It is to be determined which of 10 crystals of space group P-3m1 reaches an elastic constant C33 of 95.4 GPa, with a tolerance of 20.0 GPa. The calculations are run one candidate at a time in Quantum ESPRESSO 7.5, with PBEsol.

From earlier calculations, the following values of volume per atom are available for the candidates:

| candidate | volume per atom (Å³) |
|---|---|
| CaZn2P2 | 18.41 |
| SrCa2P2 | 27.67 |
| CaAl2C2 | 12.82 |
| SrCa2As2 | 29.66 |
| SrCa2N2 | 18.07 |
| Al2InN3 | 9.70 |
| In3Te2S | 26.36 |
| Sc2AlN3 | 10.20 |
| CaAl2Si2 | 20.57 |
| SrCa2Sb2 | 35.04 |

Among crystals of space group P-3m1, a larger volume per atom has mostly been found together with a lower elastic constant C33 in earlier results. The choice of the next candidate was guided by this.

1. SrCa2As2 is calculated first, and its elastic constant C33 comes out as 44.2 GPa.
2. The value lies below the target, and a candidate with a smaller volume per atom is taken: SrCa2P2 (27.67 Å³), which gives 49.1 GPa.
3. Too low a value is found, so the search moves to a smaller volume per atom. For In3Te2S, with 26.36 Å³, 63.0 GPa is obtained.
4. Since the value is too low, a smaller volume per atom is looked for. CaAl2Si2 (20.57 Å³) is chosen and gives 96.9 GPa.

This crystal is therefore the one that was sought, and the search ends after four runs.